Looking through films with (11-20) faces for the required electron affinity

This search covers 14 films with (11-20) faces. The target is an electron affinity of 2.6 eV, with a tolerance of 0.1 eV, and I calculate the candidates singly with PBE0@PBE in GPAW 26.7.0. The crystal structures used here had already been relaxed with PBEsol before I ran these calculations. I start from earlier calculations, which give the band gap for every candidate:

| candidate | crystal structure | film | band gap (eV) |
|---|---|---|---|
| Al2InAsP2(11-20) | P3m1 | 6.0 Å | 1.836 |
| AlBAs2(11-20) | R3m | 5.5 Å | 1.598 |
| Zn3SeS2(11-20) | P3m1 | 3.9 Å | 4.569 |
| CaPbTe2(11-20) | R-3m | 6.8 Å | 1.607 |
| MgZnSe2(11-20) | P3m1 | 6.1 Å | 4.198 |
| Ga3As2P(11-20) | P3m1 | 3.9 Å | 3.055 |
| ZnCdSeS(11-20) | R3m | 6.1 Å | 3.533 |
| K4ZnAs2(11-20) | R-3m | 8.5 Å | 1.480 |
| SnPbSeS(11-20) | R3m | 4.2 Å | 2.569 |
| BaHfS3(11-20) | P3m1 | 4.4 Å | 4.629 |
| LiInO2(11-20) | R-3m | 7.9 Å | 3.717 |
| CsKBr2(11-20) | – | 7 Å, Cs at the surface | 5.697 |
| GaN(11-20) | wurtzite | 8.0 Å | 3.717 |
| BeO(11-20) | wurtzite | 5.4 Å | 8.233 |

Among films with (11-20) faces, earlier results show that a larger band gap mostly goes with a smaller electron affinity. I let this guide which candidate to try.

1. I started with MgZnSe2(11-20). Its electron affinity comes out as 2.8 eV.
2. Above target, so the next candidate is Zn3SeS2(11-20), with a larger band gap of 4.569 eV. It gives 2.6 eV.

This crystal meets the target of 2.6 eV, and I stopped the search here.